### The effective hole mass of crystals of 5 elements: a search for a set value

Which of 10 crystals of 5 elements has an effective hole mass of 0.33 mₑ, within 0.03 mₑ? We calculate the effective hole mass for one candidate at a time, with r2SCAN in the unnamed code.

We already have the band gap for all candidates from earlier calculations. They are listed below.

| candidate | structure | band gap (eV) |
|---|---|---|
| Al3GaCd4As4S4 | R3m | 1.561 |
| GaInAg2TeSe3 | P1 | 0.617 |
| Mg2GeSnAs2P2 | C2 | 1.546 |
| Zn4Cd2Te2SeS3 | Cm | 0.782 |
| Al6Ag2AsP3Te4 | Fmm2 | 0.922 |
| CdCuAgSiS4 | I-4 | 1.271 |
| Al4Ga2As3P2N | Cm | 0.357 |
| Zn2AlAgSe2S2 | Fmm2 | 1.984 |
| Sc4Al2GaInN8 | P2/m | 1.296 |
| Ba4ZrHf2PbO12 | I4/mmm | 3.034 |

The band gap helps us here. In earlier results for crystals of 5 elements, crystals with a larger band gap mostly also had a larger effective hole mass. We begin with Al4Ga2As3P2N and obtain 0.28 mₑ. The value is below the target. Next comes GaInAg2TeSe3, whose band gap is larger at 0.617 eV. The result is 0.21 mₑ. Against the rule of thumb, GaInAg2TeSe3 takes us away from the target. The band gap is not the only factor. The search continues. Since the result is below the target, the next candidate was Zn4Cd2Te2SeS3, with a larger band gap of 0.782 eV. This gave 0.30 mₑ. With this crystal the search is complete.